### Determination of the shear strain between [11-20] and [1-100] that sets the minimum direct gap of La2SO2 (P-3m1)

The aim is to find the shear strain between [11-20] and [1-100] at which La2SO2 (P-3m1) has a minimum direct gap of 3.15 eV, within 0.01 eV. The minimum direct gap is calculated with PBE in Elk 10.4.9. Runs are possible only at the following settings: 0, +2.25, +4.5 and +6.75 %.

Starting point: 0 %, with a result of 3.20 eV.

Because the starting setting lies at the edge of the range and its result is too high, the remaining settings all lie on one side. Of these, +4.5 % is run next and yields 3.12 eV.

Fitting a straight line to the last two results puts the target near +2.8 %. The run is made at +2.25 %, the nearest available setting, and gives 3.16 eV.

The result matches 3.15 eV within the tolerance. The search ends here.

The following table records each run in the sequence in which it was performed.

```
strain (%),minimum direct gap (eV)
0,3.20
4.5,3.12
2.25,3.16
```